# Which of the crystals that contain aluminium has the wanted elastic constant C11

The question is which of 10 crystals that contain aluminium has an elastic constant C11 of 324 GPa, within 10 GPa. The elastic constant C11 is calculated for one candidate at a time with PBEsol in VASP.

Earlier calculations already give the formation energy for every candidate. These values are collected in the following table.

| candidate | formation energy (eV/atom) |
|---|---|
| Al2Ga3InN6 (R3) | -0.802 |
| Al2SbP (P3m1) | -0.255 |
| ScAlAs2 (P-4m2) | -0.558 |
| AlGaIn3P5 (R3m) | -0.289 |
| SrTiAl2O6 (P4/mmm) | -2.746 |
| AlInO3 (R3c) | -2.362 |
| AlAuTe2 (I-42d) | -0.234 |
| LuYAl2O6 (P4/mmm) | -3.312 |
| AlGa2InP4 (P-42m) | -0.379 |
| La3AlC (Pm-3m) | -0.170 |

For crystals that contain aluminium, earlier results suggest that a higher formation energy mostly goes with a lower elastic constant C11, and the choice of candidates follows this.

The calculation for AlInO3, the first candidate, gives 376 GPa.

Since the value is too high, a higher formation energy is needed. ScAlAs2 has -0.558 eV/atom and gives 96 GPa.

Below target. The next choice is Al2Ga3InN6, with a lower formation energy of -0.802 eV/atom, giving 329 GPa.

That matches the target of 324 GPa, and the search stops after three runs.